Calculations with EAM in LAMMPS were used to find the biaxial strain in the (001) plane that brings the density of Ta2WMo2 (I4mm) to 14.900 g/cm³ within 0.020 g/cm³. The computed settings are restricted to -1.5, -0.75, 0, +0.75 and +1.5 %.

The initial calculation at +1.5 % yields 14.568 g/cm³.
It is known that stretching a crystal usually lowers its density. As the value so far is too low, the next run used +0.75 % and yielded 14.683 g/cm³.
The last two results, connected by a straight line, meet the target at about -0.67 %. At -0.75 %, the closest available setting, the result is 14.913 g/cm³.
With this result inside the tolerance, the search is complete. It required three runs.